We searched for the pressure that brings the lattice parameter a of NiSi2 (fluorite) to 5.334 Å within 0.008 Å, using PBE in SIESTA. We can run at 0, 4, 8, 12 and 16 GPa and at no other setting.

The first run, at 0 GPa, gives 5.463 Å. The value so far is too high. Since pressure usually shortens the lattice parameters, the next setting is 4 GPa, which gives 5.415 Å. From a straight line through the last two runs, the estimate is 10.8 GPa. The run at 12 GPa, nearest to it, gives 5.334 Å. That is within tolerance, so no further run is needed. The search took three runs.